The task: find the biaxial strain in the (001) plane at which PbSe (rock salt) has a strain normal to the plane of 0.335 %, within 0.030 %. We use r2SCAN in VASP for each run. Keep the available settings in mind. They are -1.6, -0.8, +0.8 and +1.6 %, and nothing in between.

The first try is at +1.6 %, and it gives −0.332 %. With the value too low, we look to what we know: a crystal that is stretched in a plane usually gets thinner across it. This points to +0.8 %, which gives −0.166 %.

The linear estimate from the last two runs is about −1.61 %. The nearest setting is −1.6 %. There we get 0.338 %. That falls within the tolerance. We are done after three runs.